**Locating the biaxial strain in the (001) plane at which Cs2TeI6 (Fm-3m) attains a target volume per atom**

We determine the biaxial strain in the (001) plane at which the volume per atom of Cs2TeI6 (Fm-3m) reaches 44.10 Å³ to within 0.04 Å³, using PBEsol calculations in VASP 6.6.1. No settings other than 0, +0.8, +1.6 and +2.4 % were included in the calculations.

At 0 %, the first run returns 43.45 Å³. The result to date is too low. It is established that stretching a crystal usually gives it more volume, so the search continues with +0.8 %, for which a value of 43.78 Å³ is obtained. The last two runs, joined by a straight line, indicate a setting of about +1.58 %. The nearest available choice is +1.6 %, returning 44.07 Å³. Agreement with 44.10 Å³ is thus achieved within the tolerance, concluding the search after three runs.